## A wanted minimum direct gap for ScPO4 (I4_1/amd), reached by changing the strain along [100] under uniaxial stress

This search looks for the strain along [100] under uniaxial stress that gives ScPO4 (I4_1/amd) a minimum direct gap of 4.660 eV, within 0.005 eV. All runs use LDA in SIESTA. The crystal structures were relaxed beforehand with r2SCAN. The choice is limited to 0, +0.8, +1.6 and +2.4 %. Runs at other settings are not possible.

The search starts at 0 %, which gives 4.697 eV.

Run one was at an extreme setting. The value was above the target. Only one direction is left to search. +0.8 % was tried next. Result: 4.660 eV. This is close enough. The search is complete after two runs.